Finding a crystal with a target longitudinal speed of sound among crystals of space group P4/nmm

Which of the 16 crystals of space group P4/nmm has a longitudinal speed of sound within 0.100 km/s of 4.594 km/s? I calculated the candidates in turn with PBEsol, using VASP 6.6.1. Listed here is the volume per atom of each candidate, as obtained in earlier calculations.

```
candidate  volume per atom (Å³)
BaHfN2                     17.5
ZrTiAg                     18.5
KCdAs                      26.9
ZrCuSn2                    19.5
KLaHfO4                    15.4
NaLiS                      17.2
NaCuSe                     18.4
HfSnSe                     21.0
NaFeAs                     17.1
NaZnP                      18.3
CoCu                       10.9
KLiTe                      29.1
BaLiTeF                    23.8
NbV                        15.2
YScN2                      12.8
SrHBr                      20.9
```

The choice of the next candidate is guided by earlier results for crystals of space group P4/nmm, in which a larger volume per atom mostly coincided with a lower longitudinal speed of sound. Starting with ZrTiAg, the result is 4.882 km/s. Since the result is above the target, I chose a crystal with a larger volume per atom, namely ZrCuSn2 (19.5 Å³), which gave 4.536 km/s. That matches the target of 4.594 km/s, so this crystal is the one looked for.